Calculations with PET-OMat-S in UPET 0.3.1 were made, one candidate at a time, to find which of 11 crystals of space group P4/mmm had a longitudinal speed of sound of 4.489 km/s within 0.100 km/s.

The candidates, with their mean atomic mass as already known:

```json
[
  {"candidate": "Al5Ni3Cu2", "mean atomic mass (u)": 44},
  {"candidate": "TiTaC2", "mean atomic mass (u)": 63},
  {"candidate": "Ta2CoCu", "mean atomic mass (u)": 121},
  {"candidate": "TiTa2Co9", "mean atomic mass (u)": 78},
  {"candidate": "Nb3W", "mean atomic mass (u)": 116},
  {"candidate": "NbRu3Si2", "mean atomic mass (u)": 75},
  {"candidate": "MgPbSeS", "mean atomic mass (u)": 86},
  {"candidate": "CoNi6Pd", "mean atomic mass (u)": 65},
  {"candidate": "Al2RhIr", "mean atomic mass (u)": 87},
  {"candidate": "K3BaSe2Cl", "mean atomic mass (u)": 64},
  {"candidate": "La2ZnAg", "mean atomic mass (u)": 113}
]
```

Previous results for crystals of space group P4/mmm indicated that the longitudinal speed of sound mostly fell as the mean atomic mass rose, those with a higher mean atomic mass having a lower longitudinal speed of sound. The search followed this. The first candidate was TiTaC2, with a longitudinal speed of sound of 7.370 km/s. The value was above the target. A higher mean atomic mass was needed, and Nb3W, at 116 u, gave 4.539 km/s. Its result matched 4.489 km/s within the tolerance, which made it the crystal looked for.